**Screening crystals of space group Cm for a target volume per atom**

This example shows how to search 13 crystals of space group Cm for a volume per atom of 22.418 Å³, to within 0.700 Å³, by calculating the volume per atom of one candidate at a time with PET-OMAD-S in UPET 0.3.1. We can make use of the mean atomic mass, which is known for every candidate and given in this table.

```
candidate   mean atomic mass (u)
SiGe2Pb                    95.14
AlGaInP3                   50.74
Mg6BiAs3                   57.96
Sc3GaB2N6                  25.85
AlIn4P5                    64.11
Al4Sb2AsP                  57.17
Si3Ge2SnC2                 46.53
GaB2SbN2                   40.19
Al2GaSb2P                  66.36
In5Sb2AsP2                 95.45
ZnHg3S4                    99.42
GeSn2Te3Se                110.26
Al3GaB2N6                  21.36
```

Earlier results for crystals of space group Cm show that those with a higher mean atomic mass mostly have a larger volume per atom. We use this to guide our choice. First, Al3GaB2N6: the calculation gives 9.782 Å³. Too low. Following the rule of thumb, we move to a higher mean atomic mass and try Al2GaSb2P (66.36 u), which gives 25.647 Å³. A linear estimate from the last two results suggests a mean atomic mass of about 57.20 u. Among those left, Al4Sb2AsP is nearest at 57.17 u. Its result is 25.067 Å³. We are above the target, so we go to Si3Ge2SnC2, whose mean atomic mass is lower at 46.53 u. This gives 15.792 Å³. If we draw a straight line through the last two results, the target falls at a mean atomic mass of roughly 54.13 u. The closest remaining candidate is AlGaInP3 (50.74 u), which gives 21.848 Å³. This is within the tolerance, so this crystal is the one we were looking for.